Target for this search: a mean nearest-neighbour distance of 1.337 Å for CO2 (P4_12_12), within 0.002 Å, set by choosing the thickness of a film with (001) faces. The runs are done with MACE-MPA-0 in MACE. Runs are possible only at the following settings: 4.2, 7.1, 9.9 and 12.7 Å.

The first run, at 12.7 Å, gives 1.345 Å. Starting from an end setting gave a result that is too high. The search therefore proceeds in the one direction left open, to 7.1 Å, where the result is 1.326 Å.

With the target between the values at 7.1 Å and 12.7 Å, a run at 9.9 Å follows, giving 1.338 Å. That is close enough to 1.337 Å, and the search stops after three runs.